## Data for crystals that contain bismuth: locating a given minimum direct gap

Calculations with LDA in SIESTA 5.4.2 are used to find, among 10 crystals that contain bismuth, one whose minimum direct gap is 1.458 eV within 0.090 eV. Candidates are taken one at a time. For each candidate, the mean nearest-neighbour distance is already known from previous calculations and is tabulated below.

```
candidate  structure  mean nearest-neighbour distance (Å)
BiSbS2I2      Pmn2_1                                2.793
AgBiO2          R-3m                                2.113
BiTeF         P6_3mc                                2.686
InBi2SbS6        R3m                                2.708
CrBiO3           R3c                                2.025
Na6BiSb        P-6m2                                3.065
BiSbTeSe2        R3m                                2.912
AlBiO3           R3m                                1.954
BaBiClO2        Cmcm                                2.498
TaBiC2           R3m                                2.108
```

Previous work on crystals that contain bismuth shows that a larger mean nearest-neighbour distance usually goes with a smaller minimum direct gap. Within crystals that contain bismuth, this serves as a guide when choosing which candidate to calculate.

The first calculation, for Na6BiSb, yields 0.149 eV. Too low, so the search moves to a smaller mean nearest-neighbour distance. BaBiClO2, at 2.498 Å, yields 3.253 eV. Joining the last two results by a straight line gives a mean nearest-neighbour distance of about 2.826 Å for the target. BiSbS2I2, with 2.793 Å, is the closest of those remaining and gives 1.429 eV. The search therefore ends here, after three runs, with this crystal as the answer.